# Finding a target minimum direct gap among crystals of space group F-43m

This section looks for a minimum direct gap of 6.22 eV, within 0.20 eV, among 10 crystals of space group F-43m. We compute the minimum direct gap of each candidate separately, with r2SCAN in GPAW 26.7.0. Before these calculations, the structures were relaxed with a different method, PBE. The table below gives the known mean atomic mass of each candidate.

```
candidate   mean atomic mass (u)
CaHfMoO6                    45.6
TaMnAlRh                    91.4
SrLaTaZnO6                  56.9
MgZnAl4O8                   23.3
TlClO4                      50.6
BaHfMoO6                    56.4
SrHfMoO6                    50.9
GaCo4AuS8                   54.2
SiCO4                       17.3
SnSiO4                      35.1
```

Earlier work on crystals of space group F-43m shows a trend. A higher mean atomic mass mostly comes with a smaller minimum direct gap. The next candidate is chosen with this in mind.

SrHfMoO6 is calculated first. It gives 1.67 eV. The value falls short of the target. A lower mean atomic mass is called for. SiCO4 has 17.3 u and gives 6.32 eV. This crystal meets the target of 6.22 eV. No more candidates need testing.